The biaxial strain in the (0001) plane at which ZrHfC2 (R-3m) reaches the wanted volume per atom

Our aim was to tune the biaxial strain in the (0001) plane until the volume per atom of ZrHfC2 (R-3m) came within 0.04 Å³ of 12.13 Å³. All runs were done in VASP with PBEsol. The runs were limited to -3.6, -2.4, -1.2 and 0 %, so no other settings were available to us.

At 0 %, the result is 12.47 Å³. Since stretching a crystal usually gives it more volume and our value was too high, it made sense to try -2.4 % next. That run gave 12.05 Å³. The target lies between the results at -2.4 % and 0 %, so we tried -1.2 %, which lies between them. It gives 12.26 Å³. So the search ends without a match. The results for the neighbouring settings -2.4 % and -1.2 % bracket 12.13 Å³, but both are outside the tolerance. We report -2.4 %, which is closest with 12.05 Å³. A straight-line estimate between the two gives about -1.9 %.